Find the pressure that brings the longitudinal speed of sound of TiB2 (P6/mmm) to 12.017 km/s within 0.020 km/s. Calculations use PBEsol in VASP. Only 0, 2.5, 5 and 7.5 GPa may be used as settings for the runs.

At 2.5 GPa the result is 11.794 km/s. The value is below the target. With a single run the direction is unknown, so we try 0 GPa, which gives 11.684 km/s. A straight line through the last two runs reaches the target at about 7.6 GPa. The nearest available setting is 7.5 GPa, which gives 12.004 km/s. That lies within the tolerance, and the search is complete after three runs.

Below is a summary of every run, listed in the order in which it was done.

```
pressure (GPa)  longitudinal speed of sound (km/s)
2.5                                         11.794
0                                           11.684
7.5                                         12.004
```